Which of 9 crystals of space group Pmm2 that contain oxygen has a volume per atom of 13.3 Å³, within 0.3 Å³? The volume per atom is calculated for one candidate at a time with PBEsol in VASP 6.6.1.

Known values of mean atomic mass for the candidates are listed in the following table.

| candidate | mean atomic mass (u) |
|---|---|
| VCoPb2O6 | 62.03 |
| ZrSiGe2O6 | 36.06 |
| InCuTeO | 80.49 |
| Ba2TaAsO6 | 62.65 |
| NaLiCo2O4 | 26.47 |
| VPb2AsO6 | 63.63 |
| K2InTlSe2O2 | 73.42 |
| NbPb2AsO6 | 67.82 |
| KTi2AlO6 | 25.78 |

In earlier results for crystals of space group Pmm2 that contain oxygen, the mean atomic mass and the volume per atom mostly rise together, so that a higher mean atomic mass tends to accompany a larger volume per atom. This informs the choice of candidate.

Ba2TaAsO6 is calculated first. Its volume per atom is 14.1 Å³.

The value lies above the target. Moving to a lower mean atomic mass, the next choice is ZrSiGe2O6 (mean atomic mass: 36.06 u), with the result 12.1 Å³.

Since the value falls short of the target, the next candidate has a higher mean atomic mass. This is VCoPb2O6 (62.03 u), which yields 13.2 Å³.

The result for VCoPb2O6, 13.2 Å³, is within tolerance, completing the search after three runs.